One candidate at a time, PET-OMat-S calculations in UPET 0.3.1 give the formation energy of 10 crystals that contain vanadium, until one reaches -0.5171 eV/atom within 0.0200 eV/atom. Each candidate's mean nearest-neighbour distance, as obtained in earlier calculations, is given in the table.

| candidate | mean nearest-neighbour distance (Å) |
|---|---|
| TiVW2 (P2/m) | 2.659 |
| VCo4Mo3Si4 (P-43m) | 2.379 |
| ZrVCr4C4 (C2/m) | 1.995 |
| TiVW2N2 (C222) | 2.050 |
| TaVSe8 (P422) | 2.593 |
| TaVC (P3m1) | 2.106 |
| VNi2RuSi8 (P4/mmm) | 2.379 |
| TaNbVC3 (C2/m) | 2.170 |
| VCrP2 (P-3m1) | 2.347 |
| TaV2Mn3Sn2 (Amm2) | 2.644 |

In crystals that contain vanadium, earlier results link a larger mean nearest-neighbour distance mostly to a higher formation energy. This trend guides which candidate comes next. The search begins with TiVW2N2, at -0.5990 eV/atom. This is too low, so a crystal with a larger mean nearest-neighbour distance is next: TaVC, at 2.106 Å. It gives -0.5222 eV/atom. The result is within tolerance, and the search ends with this crystal after two runs.